The candidates are 12 crystals that contain arsenic. The goal is a Debye temperature of 367.99 K, within 9.00 K. Each candidate is calculated separately with PET-MAD-S 1.6 in UPET 0.3.1. For each candidate, the volume per atom is already known from earlier calculations. The table shows these values.

| candidate | volume per atom (Å³) |
|---|---|
| Si2As2O (Cmc2_1) | 20.357 |
| AlGa2As3 (I-4m2) | 22.861 |
| AlGa7Sb4As4 (P3m1) | 25.923 |
| Hf2AsP (P6_3/mmc) | 18.652 |
| AlGaIn4Sb2As4 (P3m1) | 28.663 |
| Li2AsPSe4 (P1) | 22.348 |
| TaNb3As2P2 (Cm) | 16.720 |
| Ga3In2SbAs4 (R3m) | 26.256 |
| In2CuAsS2 (I-4m2) | 23.476 |
| Ga6AsN5 (P31m) | 12.868 |
| Al2In3Sb3As2 (Imm2) | 29.835 |
| AlIn4Sb3As2 (Cm) | 31.039 |

In earlier results for crystals that contain arsenic, the volume per atom and the Debye temperature mostly move in opposite directions. Candidates with a larger volume per atom are therefore expected to have a lower Debye temperature. This guides the choice. The first calculation is for AlGa7Sb4As4. The Debye temperature is 285.57 K. The result lies below the target. The search moves to a smaller volume per atom. The next candidate is Si2As2O, with 20.357 Å³. It yields 364.90 K. The sought crystal has been found. No further candidates are checked.